Finding the strain along [010] under uniaxial stress at which FeB (Pnma) reaches a target mean nearest-neighbour distance

For FeB (Pnma), which strain along [010] under uniaxial stress brings the mean nearest-neighbour distance to 1.944 Å? We accept a result within 0.002 Å. Calculations are done with MACE-MPA-0, using MACE 0.3.16. Only -2.4, -1.2, 0, +1.2 and +2.4 % can be used as settings.

At 0 %, the first run gives 1.953 Å.

The value so far is too high. Since stretching a crystal usually moves its atoms apart, the next setting is -1.2 %. It gives 1.944 Å.

The result lies within the tolerance, so the search is over.